# A search over the pressure for the Fermi velocity of TiVMnFe (P4mm)

The Fermi velocity of TiVMnFe (P4mm) depends on the pressure, and the task is to find the setting at which it equals 3.42 ×10⁵ m/s within 0.01 ×10⁵ m/s. All calculations use LDA in FLEUR MaX-R8.1. Before these calculations, the structures were relaxed with a different method, PBEsol. Only the settings 0, 2.5, 5 and 10 GPa are available for the runs.

The first calculation, at 0 GPa, gives 3.40 ×10⁵ m/s. The search began at one of the two extreme settings, and the value obtained there was too low. This leaves only the settings on a single side as options, and 5 GPa was run next. It gave 3.49 ×10⁵ m/s. With the target somewhere between the values at 0 GPa and 5 GPa, the search continues at 2.5 GPa, where the result is 3.45 ×10⁵ m/s. The target of 3.42 ×10⁵ m/s lies between the results for 0 GPa and 2.5 GPa, which are neighbouring settings, yet neither result falls within the tolerance. The closest is 0 GPa, with 3.40 ×10⁵ m/s. A straight line between the two results reaches the target at about 1.0 GPa.